## Finding the biaxial strain in the (0001) plane that gives Zn4CdS5 (P3m1) a chosen band gap

For Zn4CdS5 (P3m1), we search for the biaxial strain in the (0001) plane that brings the band gap to 1.48 eV, accepting any result within 0.01 eV. All runs use PBEsol in VASP. Runs are available at -2, -1, 0, +1 and +2 % and at no other settings.

Starting at 0 %, we get a result of 1.41 eV. The value lies below the target. One point does not show the direction of change, so we try −1 % next and get 1.36 eV.

At +1 %, the available setting closest to the linear estimate of +1.4 % from the last two runs, the result is 1.45 eV. Fitting a straight line through the last two runs, we expect the target near +1.7 %. The closest setting available is +2 %, and there the result is 1.48 eV. With this result inside the tolerance, we stop after four runs.